Calculations with CP2K at the PBE level were used to find the biaxial strain in the (100) plane for which the volume per atom of RbBSe3 (P2_1/c) lies within 0.050 Å³ of 29.537 Å³. I could run the calculations only at the following settings: -0.8, 0, +0.8 and +1.6 %.

A first run at 0 % resulted in 29.248 Å³. It is known that stretching a crystal usually gives it more volume. Because the current value was too low, this pointed to +0.8 % as the next setting, and the run there gave 29.561 Å³. With this value inside the tolerance, I ended the search, having made two runs.